We want to find the biaxial strain in the (0001) plane at which Ti2AlN (P6_3/mmc) has a volume per atom of 13.16 Å³, give or take 0.01 Å³. The runs use CHGNet 0.3.0 in the chgnet package. We can run the calculation at -0.5, 0, +0.5 and +1 %, and at no other setting.

Our starting point is 0 %, which gives 13.23 Å³.

The result so far is too high, and stretching a crystal usually gives it more volume. On that basis the search continues with -0.5 %, which returns 13.16 Å³. The result lies within the tolerance, which completes the search after two runs.